We ask at which pressure the lattice parameter a of RbKCd2O3 (R-3m) reaches 6.702 Å within 0.020 Å, and answer this with PBE calculations in VASP 6.6.1. We compute this quantity only at 0, 1, 2 and 3 GPa.

The first run, at 1 GPa, gives 6.767 Å. Because pressure usually shortens the lattice parameters and the present value is too high, we choose 3 GPa as the next setting. It gives 6.573 Å. A straight line through the last two runs reaches the target at about 1.7 GPa. The nearest available setting, 2 GPa, gives 6.662 Å. The search ends without a match. Setting 2 GPa gives the closest result, 6.662 Å, while the target of 6.702 Å falls between the values for 1 GPa and 2 GPa. Interpolating linearly, we estimate that the target corresponds to about 1.6 GPa.